This study searches for the biaxial strain in the (100) plane that brings the band gap of FeSeS (Pmn2_1) to 0.852 eV, to within 0.020 eV, using TPSS calculations in VASP 6.6.1. Before these calculations, all structures were relaxed with PBEsol. Runs can be performed at -2.4, -1.2, 0, +1.2 and +2.4 %, and at no settings in between.

We start at 0 %, where the calculation yields 0.760 eV. To learn which way the value moves, a second run is made at +2.4 %, since the result so far is too low. This run gives 0.557 eV.

From the last two runs, a linear estimate puts the target at about -1.1 %. The closest setting available is -1.2 %, and there the result is 0.864 eV. This is within the tolerance of the target, so the search ends here.